## Screening crystals that contain sulfur by density

There are 10 crystals that contain sulfur to choose from. We want one whose density is 7.14 g/cm³, within 0.10 g/cm³, and we calculate one candidate at a time with CHGNet 0.3.0 in the chgnet package.

The mean atomic mass of every candidate is known beforehand and is shown below.

| candidate | mean atomic mass (u) |
|---|---|
| Sr2RuS2O2 (I4/mmm) | 53.2 |
| ZnHgS2 (R3m) | 82.5 |
| SnS (zinc blende) | 75.4 |
| Gd2SO2 (P-3m1) | 75.7 |
| V3S4 (P6_3/m) | 40.2 |
| Zn2Hg2Te2SeS (P3m1) | 112.3 |
| Mg2Cd3S5 (I-4m2) | 54.6 |
| NiS (rock salt) | 45.4 |
| HgS (P6_3mc) | 116.3 |
| SO3 (R-3c) | 20.0 |

Earlier results for crystals that contain sulfur show that those with a higher mean atomic mass mostly have a higher density. We use this to guide the choice. The search opens with ZnHgS2, whose density turns out to be 5.84 g/cm³. The value is below the target. We therefore choose Zn2Hg2Te2SeS, which has a higher mean atomic mass of 112.3 u, and obtain 6.38 g/cm³. Too low. To bring the value up, we move to a higher mean atomic mass. The next candidate is HgS with 116.3 u, and it gives 7.15 g/cm³. That value is near enough to the target, and we stop here with this crystal.